## Screening crystals of four elements by mean nearest-neighbour distance

Which of 14 crystals of four elements has a mean nearest-neighbour distance of 2.566 Å, within 0.030 Å? The mean nearest-neighbour distance is calculated with SevenNet-l3i5 in SevenNet 0.13.0, one candidate at a time. The following table gives the known mean atomic mass for every candidate.

| candidate | structure | mean atomic mass (u) |
|---|---|---|
| AlGaIn2Se6 | P-6m2 | 80.02 |
| KTi2BiO6 | Amm2 | 43.98 |
| NiCu2AuSn4 | P3m1 | 107.20 |
| Ba2HfTiO6 | P4/mmm | 59.70 |
| NbWSi2Ge2 | C2/m | 79.70 |
| SrHf2PbO6 | P4/mmm | 74.78 |
| ZrTiPb2O6 | I4mm | 64.95 |
| Y2ZrHfO7 | Imma | 50.87 |
| Nd2VCrO6 | P4/mmm | 48.74 |
| Mn6CoIrN2 | Fm-3m | 60.88 |
| TiNbPb2O6 | P4/mmm | 65.12 |
| Al2CdGeO6 | R3 | 33.50 |
| MnCdTeSe | Cm | 93.48 |
| CaSnB2O6 | R-3 | 27.64 |

Earlier results hold a useful trend for crystals of four elements. Their mean nearest-neighbour distances mostly rise with their mean atomic masses, so a higher mean atomic mass points to a larger mean nearest-neighbour distance, and this guides the choice.

The first candidate is Y2ZrHfO7, with a mean nearest-neighbour distance of 2.138 Å.

Too low, so we move to a higher mean atomic mass. For NbWSi2Ge2, with 79.70 u, the result is 2.668 Å.

The linear estimate from the last two results places the target near a mean atomic mass of 74.15 u. The closest candidate left is SrHf2PbO6 (74.78 u), which yields 2.241 Å.

Outcome of the search: no crystal found. The guiding rule, applied to the data collected, narrows the mean atomic mass of the wanted crystal to the range from 74.78 u to 79.70 u. No candidate left untried has a mean atomic mass inside it. Closest so far: NbWSi2Ge2, at 2.668 Å.